Finding the strain along [0001] under uniaxial stress that gives HfMoN2 (P-6) a chosen density

The aim is to find the strain along [0001] under uniaxial stress at which HfMoN2 (P-6) has a density of 10.963 g/cm³, within 0.009 g/cm³. The runs were made with PBEsol in VASP. Only the settings 0, +1, +2 and +3 % are available for runs.

A first run is made at 0 %. It gives 11.030 g/cm³.

Here the value is too high, and stretching a crystal usually lowers its density. This points to +2 % as the next setting, which yields 10.905 g/cm³.

A linear estimate from the last two results places the target near +1.1 %, so the next run is at +1 %, the closest setting. It gives 10.967 g/cm³.

This result, 10.967 g/cm³ at +1 %, lies within the tolerance, and the search ends after three runs.